Searching among crystals of space group Amm2 for a given mean nearest-neighbour distance

Among 10 crystals of space group Amm2, we look for one whose mean nearest-neighbour distance is 2.07 Å, allowing 0.03 Å. Each candidate's mean nearest-neighbour distance is calculated in turn using r2SCAN in VASP. The following list gives the known mean atomic mass for all candidates.

```
candidate   mean atomic mass (u)
ZrNbCu2                     77.8
Zn9Cd                       70.1
Al3B3SbN5                   25.4
Ta3V2N5                     71.5
ZrNbIr2                    142.1
KScPb2S6                    69.1
Ba3SrTi2O8                  51.7
VMoB2                       42.1
NbAlRu                      73.7
Zr3HfS8                     59.1
```

Within crystals of space group Amm2, those with a higher mean atomic mass have in earlier results mostly shown a larger mean nearest-neighbour distance, so the mean atomic mass serves as a guide when choosing among the candidates.

1. For the first candidate, Al3B3SbN5, the calculation gives 1.65 Å.
2. As this falls short, the next choice is Zr3HfS8, whose mean atomic mass of 59.1 u is higher, and its result is 2.53 Å.
3. A linear estimate based on the last two results gives a mean atomic mass of about 41.5 u, and VMoB2, with 42.1 u, is closest among the remaining candidates. Its result is 2.05 Å.

This is the crystal we were looking for, so the search ends here after three runs.